Share of Cl replaced by Br as a control on the volume per atom of KCl (rock salt)

We search for the share of Cl replaced by Br that brings the volume per atom of KCl (rock salt) to 32.40 Å³, with a tolerance of 0.30 Å³. Each run uses PET-MAD-S 1.6 in UPET 0.3.1. The choice of settings is limited to 0, 25, 50, 75 and 100 %.

We start at 50 % and obtain 33.68 Å³. Too high, but a single point does not tell the direction. The second run, at 75 %, gives 34.93 Å³. Fitting a straight line to the last two results puts the target near 24 %. The run at 25 %, the nearest setting, gives 32.40 Å³. The deviation from the target of 32.40 Å³ is within the tolerance, so no further runs are needed.

For reference, the runs described so far appear below in the order they were made.

| share replaced (%) | volume per atom (Å³) |
|---|---|
| 50 | 33.68 |
| 75 | 34.93 |
| 25 | 32.40 |